# Searching crystals that contain hafnium for a wanted Debye temperature

The task is to find, among 9 crystals that contain hafnium, one with a Debye temperature of 188.7 K within 10.0 K. Each candidate is calculated in turn with PET-OMAD-S in UPET.

Known volumes per atom of the candidates, from earlier calculations, are listed below.

| candidate | structure | volume per atom (Å³) |
|---|---|---|
| HfCuAgHgS4 | I-4 | 21.951 |
| Hf3Cu4As2 | P-62m | 15.102 |
| HfTiSi4N8 | Pm | 11.815 |
| ZrHf2Ti2N5 | Imm2 | 10.682 |
| HfTi3C4 | P-43m | 13.523 |
| Li2HfF6 | P-31m | 10.922 |
| Hf2SN2 | P6_3/mmc | 13.888 |
| Hf3Nb2CN4 | R-3m | 11.181 |
| HfVMoC2 | R3m | 11.777 |

To choose the next candidate, use the trend seen earlier for crystals that contain hafnium: those with a larger volume per atom mostly have a lower Debye temperature. Candidate one, Hf3Cu4As2, has a Debye temperature of 298.5 K. To bring the value down, HfCuAgHgS4 is taken next, since its volume per atom is larger (21.951 Å³). The result is 183.6 K. Here the crystal meets the target of 188.7 K, and no further candidates need checking.